At which strain along [11-20] under uniaxial stress does the volume per atom of GaAlP2 (P3m1) come to 20.78 Å³, within 0.02 Å³? This is answered by MS2 calculations carried out in GPAW. Runs are restricted to -1.5, -0.75, 0, +0.75 and +1.5 %, and no other settings can be used.

The calculation at 0 % yields 20.62 Å³. It is known that stretching a crystal usually gives it more volume. With the current value too low, +1.5 % was therefore chosen next, and 20.78 Å³ was obtained. The target of 20.78 Å³ is thus met within the tolerance, and the search is concluded after two runs.